## Search over pressure for a target lattice parameter a of ZnTe (wurtzite)

The question addressed is at which pressure the lattice parameter a of ZnTe (wurtzite) reaches 4.183 Å, within 0.007 Å. This is answered by PBEsol calculations in Quantum ESPRESSO 7.5. For this question, results can be obtained at 0, 2, 4 and 6 GPa only.

A first run was made at 2 GPa, giving 4.227 Å. The value obtained so far is too high. Since pressure usually shortens the lattice parameters, the next run is made with 6 GPa, which gives 4.142 Å. A linear estimate from the last two runs places the target near 4.1 GPa. The closest available setting is 4 GPa, where 4.182 Å was obtained. The value is accepted, since it falls within the tolerance of the target. The search ends after three runs.